The biaxial strain in the (001) plane is sought at which B6AsP2N3 (Cm) has a band gap of 1.36 eV, to within 0.02 eV. The band gap is calculated with GFN1-xTB using tblite. Calculations are available only at the following settings: 0, +1, +2 and +3 %.

At 0 %, the first run yields 1.50 eV. The first run used the extreme setting at one end of the available range, and its value was already too high. Only settings on one side of it could therefore bring the value down, and the next run used +2 %, which gave 1.35 eV. This is within the tolerance, and the search was stopped after two runs.